### How to pick, from crystals that contain titanium, a crystal with a chosen density

Which of 8 crystals that contain titanium has a density of 5.44 g/cm³, within 0.08 g/cm³? We calculate the density with PBEsol in VASP, one candidate at a time.

The table below gives the mean atomic mass of each candidate, which we know beforehand.

| candidate | mean atomic mass (u) |
|---|---|
| TiTaSiGe (Pm) | 82.4 |
| RbTiCuP2 (P-4m2) | 51.8 |
| Ti2FeSeO3 (Cm) | 39.8 |
| Ba2HfTiO6 (Fm-3m) | 59.7 |
| BaTiAl2O6 (P4/mmm) | 33.5 |
| Ti2NbCN2 (I4mm) | 38.1 |
| TiTaGe2O6 (P4/mmm) | 47.0 |
| Ti2Rh (I4/mcm) | 66.2 |

Earlier results tell us something helpful about crystals that contain titanium: those with a higher mean atomic mass mostly have a higher density. We let this guide the search. To begin, we take Ti2NbCN2, which gives 6.37 g/cm³. We are above the target, so we go to BaTiAl2O6, whose mean atomic mass of 33.5 u is lower. This gives 5.41 g/cm³. We are now close enough to the target of 5.44 g/cm³, and this crystal is the one we wanted.